### The ionisation energy of films that contain antimony and a search for a target value

I have 12 films that contain antimony to choose from and want one with an ionisation energy of 4.73 eV, within 0.04 eV. The ionisation energy is calculated with HSE03 in VASP 6.6.1, candidate by candidate. All structures come from an earlier relaxation with PBEsol.

The table shows the band gap of the candidates, taken from earlier calculations.

```
candidate               crystal structure                     film  band gap (eV)
Al4Sb3As(010)                          Cm                    8.6 Å          1.209
Al2Ga2In2Sb3As3(10-10)                  –   7 Å, Sb at the surface          0.624
Al2GaSb2As(100)                      Imm2                    4.2 Å          1.993
AlGaInBiSb4(100)                      I-4                    6.4 Å          0.983
Be3Si3SbP5(11-20)                       –  11 Å, Sb at the surface          0.633
In2SbP(110)                             –   8 Å, Sb at the surface          0.886
AlIn2Sb2As(11-20)                    P3m1                    4.4 Å          1.821
Ti2Rh2SbAs(110)                         –   8 Å, Sb at the surface          0.263
AlGa3Sb4(010)                          Cm                   10.8 Å          0.893
In3Sb2P(010)                         Imm2                   13.4 Å          0.896
In3SbAsP(010)                        Imm2                    4.4 Å          1.523
YbMg2Sb2(0001)                      P-3m1                   22.2 Å          1.404
```

Earlier results for films that contain antimony show that those with a larger band gap mostly have a higher ionisation energy. I use this to guide my choice.

For In2SbP(110), the first crystal I calculate, the result is 4.51 eV. Since the value is too low, I choose a crystal with a larger band gap, namely AlGaInBiSb4(100) at 0.983 eV. Its result is 5.04 eV. The result lies above the target. Next I take AlGa3Sb4(010), with a smaller band gap of 0.893 eV, and obtain 4.88 eV. After three runs, I end the search here. Going by the results so far and the rule I used to choose candidates, the crystal I am looking for should have a band gap between 0.886 eV and 0.893 eV. None of the crystals I have not yet tried falls in that range. The closest I came was AlGa3Sb4(010), with 4.88 eV.